The question addressed here is at which biaxial strain in the (100) plane the density of GaIn2BAs4 (I-4) reaches 5.60 g/cm³, within 0.01 g/cm³. It is answered by PBEsol calculations in GPAW 26.7.0. Calculations can be carried out only at -2, -1, 0, +1 and +2 %.

At +2 %, the first calculation yields 5.55 g/cm³. The current value is too low. It is known that stretching a crystal usually lowers its density. The search therefore moves to +1 %, which yields 5.60 g/cm³. With this result inside the tolerance, the search ends.